## Selecting a crystal by maximum zone-centre phonon frequency without LO shift among crystals of space group F-43m that contain nitrogen

Among 12 crystals of space group F-43m that contain nitrogen, a crystal with a maximum zone-centre phonon frequency without LO shift of 982.90 cm⁻¹, within 9.00 cm⁻¹, is sought. Each maximum zone-centre phonon frequency without LO shift comes from a PBEsol calculation in VASP, done one candidate after another. Each candidate's bulk modulus, known from earlier calculations, is given in the following table.

| candidate | bulk modulus (GPa) |
|---|---|
| Hf5GeN8 | 228 |
| ZrSi4GeN8 | 259 |
| Si5SnN8 | 275 |
| ZrSi5N8 | 269 |
| HfSi4GeN8 | 264 |
| Zr5SiN8 | 223 |
| TiSi5N8 | 286 |
| HfSi5N8 | 275 |
| TiSi4GeN8 | 274 |
| Si5CN8 | 314 |
| Hf5SiN8 | 238 |
| Si4GePbN8 | 247 |

Among crystals of space group F-43m that contain nitrogen, a higher bulk modulus has mostly gone with a higher maximum zone-centre phonon frequency without LO shift in earlier results. The search uses this as a guide.

1. The search begins with Si5CN8, which gives 1049.02 cm⁻¹.
2. TiSi5N8 follows, as its bulk modulus of 286 GPa is lower and the last result was too high. The result is 983.03 cm⁻¹.

That value lies within the tolerance, and the search among crystals ends here after two runs.